Which of 13 crystals of three elements has a transverse speed of sound of 3.29 km/s, within 0.10 km/s? Each candidate is calculated in turn. The calculations use SevenNet-0 in SevenNet.

Each candidate already has a calculated mean nearest-neighbour distance. The values are as follows.

```
candidate  structure  mean nearest-neighbour distance (Å)
TiSnS4          Imma                               2.4731
HfMo3N4         P2/m                               2.1888
Sc3AlN4         R-3m                               2.1886
NbAlCo2       P4/mmm                               2.5846
Nb3Pt2Mo3        R32                               2.6243
LiNi6P4        P-6m2                               2.2927
Mg2Sb2O7        C2/m                               1.9370
Ta2NbN3         Amm2                               2.2274
NbInO4          P2/c                               1.9815
W2MoSi6         C2/m                               2.6120
ScAl3O6          R-3                               1.9022
VWC2           P-6m2                               2.1474
TaNb3N4         Imm2                               2.1789
```

Among crystals of three elements, a larger mean nearest-neighbour distance mostly goes with a lower transverse speed of sound. Earlier results show this. The choice of candidate follows from it.

ScAl3O6 is calculated first. Its transverse speed of sound is 5.23 km/s. This lies above the target. The search moves to a larger mean nearest-neighbour distance. The candidate is TiSnS4 (2.4731 Å), and it gives 2.18 km/s. The last two results define a straight line. It reaches the target at a mean nearest-neighbour distance of roughly 2.2653 Å. LiNi6P4, at 2.2927 Å, is the nearest remaining crystal. It yields 2.40 km/s. The result is below the target. So a crystal with a smaller mean nearest-neighbour distance comes next: VWC2, at 2.1474 Å. It yields 3.29 km/s. This crystal is the one sought. The search ends.